# Crystals with the Heusler structure selected by elastic constant C12

Which of 14 crystals with the Heusler structure has an elastic constant C12 of 102.03 GPa, to within 6.00 GPa? The elastic constant C12 is obtained candidate by candidate from PBEsol calculations in VASP.

The mean nearest-neighbour distance of every candidate is known from earlier calculations and is given in the following table.

```json
[
  {"candidate": "LiPd2Si", "mean nearest-neighbour distance (Å)": 2.54},
  {"candidate": "FeOs2Sn", "mean nearest-neighbour distance (Å)": 2.68},
  {"candidate": "Cd2AgAu", "mean nearest-neighbour distance (Å)": 2.87},
  {"candidate": "LiGa2Ag", "mean nearest-neighbour distance (Å)": 2.73},
  {"candidate": "YCu2Pb", "mean nearest-neighbour distance (Å)": 2.88},
  {"candidate": "ZnPd2Bi", "mean nearest-neighbour distance (Å)": 2.82},
  {"candidate": "RuWMo2", "mean nearest-neighbour distance (Å)": 2.69},
  {"candidate": "TmInAu2", "mean nearest-neighbour distance (Å)": 2.98},
  {"candidate": "LaTlHg2", "mean nearest-neighbour distance (Å)": 3.22},
  {"candidate": "NaLi2Pb", "mean nearest-neighbour distance (Å)": 3.01},
  {"candidate": "VCo2Sn", "mean nearest-neighbour distance (Å)": 2.57},
  {"candidate": "YInPd2", "mean nearest-neighbour distance (Å)": 2.90},
  {"candidate": "Ni2CuSn", "mean nearest-neighbour distance (Å)": 2.55},
  {"candidate": "LiAg2Ge", "mean nearest-neighbour distance (Å)": 2.73}
]
```

Earlier results for crystals with the Heusler structure show that those with a larger mean nearest-neighbour distance mostly have a lower elastic constant C12. This trend guides the choice of candidates.

LiPd2Si is taken first and gives 146.74 GPa. A result above the target calls for a crystal with a larger mean nearest-neighbour distance. The next candidate, FeOs2Sn (2.68 Å), gives 202.72 GPa. Against the expected trend, FeOs2Sn gives a result further from the target. The mean nearest-neighbour distance is evidently not the only factor, and the search goes on. As the result exceeds the target, the next candidate has a larger mean nearest-neighbour distance. This is TmInAu2, at 2.98 Å, which gives 83.54 GPa. A straight line through the last two results places the target at a mean nearest-neighbour distance of about 2.93 Å. Of the remaining candidates, YInPd2 comes closest (2.90 Å) and gives 103.24 GPa. With its result inside the tolerance, this crystal is the one sought, and no further candidates are examined.